Finding the pressure at which ZrPbSeO2 (P4/mmm) reaches a target mean nearest-neighbour distance

Using PBE in CP2K, we search for the pressure at which the mean nearest-neighbour distance of ZrPbSeO2 (P4/mmm) equals 2.41 Å within 0.01 Å. The settings you can choose from are 0, 2.5, 5, 7.5 and 10 GPa, and nothing in between can be run.

We start at 5 GPa and get 2.37 Å. The current value is too low. We know that pressure usually brings the atoms closer together. That points to 0 GPa as the next setting, and it gives 2.41 Å. We are within the tolerance now, so the search stops here after two runs.